# Search over share of Ga replaced by Al for the density of LiGaC (half-Heusler)

This section finds, by LDA calculations in ABINIT 10.8.3, the share of Ga replaced by Al at which the density of LiGaC (half-Heusler) comes within 0.1 g/cm³ of 3.3 g/cm³. Calculations are available only at 0, 25, 50, 75 and 100 %.

The search begins at 100 % with a result of 2.7 g/cm³. The value from the first run, taken at the outermost setting, was too low. This left one side of the range open, and 75 % was tried next, with the result 3.3 g/cm³. This is within the tolerance of the target, and the search ends.